**W3Mo4 (Fmmm): search over biaxial strain in the (001) plane for a target volume per atom**

Goal: a volume per atom of 16.026 Å³ for W3Mo4 (Fmmm), within 0.010 Å³, by tuning the biaxial strain in the (001) plane. Calculations: CHGNet 0.3.0 in the chgnet package. For this, I am restricted to runs at -1.6, -0.8, 0, +0.8 and +1.6 %.

The first run, at 0 %, gives 16.064 Å³. So far the result is too high. I know that stretching a crystal usually gives it more volume, so the next setting to try was -1.6 %. It gave 15.909 Å³. The target lies between the results at -1.6 % and 0 %, so I tried -0.8 %, which lies between them. It gives 15.991 Å³. I found no setting that works. Between the adjacent settings -0.8 % and 0 % the result passes through 16.026 Å³, but neither run is within tolerance. The nearer one is -0.8 % at 15.991 Å³. Drawing a straight line between the two results, I would expect the target at roughly -0.42 %.